I wanted to find the share of Al replaced by Ga at which the volume per atom of AlAgS2 (P3m1) reaches 17.866 Å³, within 0.020 Å³, using PBEsol calculations in VASP. The available settings are limited to 0, 33.3, 66.7 and 100 %, and I have no runs at any other value.

The first run, at 66.7 %, gave 18.187 Å³.

The value is above the target. To find the direction, I tried 100 %, which gave 18.341 Å³.

Since the value moved away from the target, I went to 33.3 % on the opposite side and obtained 18.032 Å³.

I continued in the same direction to 0 %, since the previous step had not gone far enough. It gave 17.858 Å³.

The result lies within the tolerance of the target, so no further runs are needed.

I estimate by interpolation that exactly 17.866 Å³ is reached at about 1.5 %.

The following table gives each run I performed, in the order in which it was done.

```
share replaced (%)	volume per atom (Å³)
66.7	18.187
100	18.341
33.3	18.032
0	17.858
```